The question for this entry: which of 10 crystals that contain germanium has an effective electron mass of 1.524 mₑ, within 0.030 mₑ? We calculate the effective electron mass with GLLB-SC in GPAW 26.7.0, one candidate at a time. Before these calculations, all structures had been relaxed with PBE.

The following table collects the band gap of the candidates from earlier calculations.

```json
[
  {"candidate": "Zr2SiGeO8 (I-4)", "band gap (eV)": 6.9},
  {"candidate": "SiGe2PbS5 (Cm)", "band gap (eV)": 1.4},
  {"candidate": "SiGe2PbSe5 (Cm)", "band gap (eV)": 0.5},
  {"candidate": "GeO2 (P3_121)", "band gap (eV)": 6.0},
  {"candidate": "Si4Ge5Sn (Cm)", "band gap (eV)": 0.6},
  {"candidate": "HfTi2GeO8 (Imm2)", "band gap (eV)": 3.5},
  {"candidate": "Ge2TeS (Pm)", "band gap (eV)": 0.7},
  {"candidate": "MgZn3Si2Ge2N8 (P1)", "band gap (eV)": 4.4},
  {"candidate": "Ge2SnN4 (I-42d)", "band gap (eV)": 1.9},
  {"candidate": "Ge2SnTe2Se (P3m1)", "band gap (eV)": 0.9}
]
```

A useful guide for crystals that contain germanium: in earlier results, a larger band gap mostly came with a larger effective electron mass. We choose candidates with this in mind. Our first calculation is for SiGe2PbS5: 0.527 mₑ. Below target, so we go to GeO2, whose band gap is larger at 6.0 eV. Result: 0.474 mₑ. The value for GeO2 moved the wrong way, which shows that the band gap is not the whole story. We keep going. Since we fell short, we look for a larger band gap. Zr2SiGeO8, at 6.9 eV, gives 1.528 mₑ. That meets the target of 1.524 mₑ within the tolerance, and the search stops here.